Dependence of the strain normal to the plane of GaIn3As3P (Pm) on biaxial strain in the (100) plane

The question addressed was at what biaxial strain in the (100) plane the strain normal to the plane of GaIn3As3P (Pm) would be −2.1 %, with a tolerance of 0.3 %. It was answered by a series of PBEsol calculations in VASP. Only the settings -2.4, -1.2, +1.2 and +2.4 % were accessible to the calculations.

Starting at −2.4 %, the calculation gave a value of 2.5 %. The current value was too high, and because a crystal that is stretched in a plane usually gets thinner across it, the search turned to the side this implied. At −1.2 % the result was 1.3 %. A straight line through the last two results reached the target at about +2.2 %. The nearest available setting was +2.4 %, which gave −2.7 %. The target lay between the results at −1.2 % and +2.4 %, so the next run was made at +1.2 %, between the two. It gave −1.3 %. The search ended without a setting inside the tolerance. Results at the adjacent settings +1.2 % and +2.4 % bracketed the target of −2.1 %, with +2.4 % the closer at −2.7 %. Interpolating linearly, the target would have been reached at roughly +1.9 %.